La2ScAlO6 (I4/m) and its mean nearest-neighbour distance: a scan of biaxial strain in the (100) plane

Runs with PBEsol in VASP 6.6.1 are used to determine the biaxial strain in the (100) plane at which La2ScAlO6 (I4/m) has a mean nearest-neighbour distance of 2.0447 Å, within 0.0008 Å. The settings open to calculation are limited to 0, +0.5, +1 and +1.5 %.

A first run at 0 % yields 2.0297 Å. At this stage the result is too low. It is known that stretching a crystal usually moves its atoms apart, so the search moved to +1 %, which gave 2.0401 Å. A straight line through the last two runs reaches the target at about +1.44 %. The nearest available setting is +1.5 %, which gives 2.0448 Å. This lies within the tolerance, so the search ends here.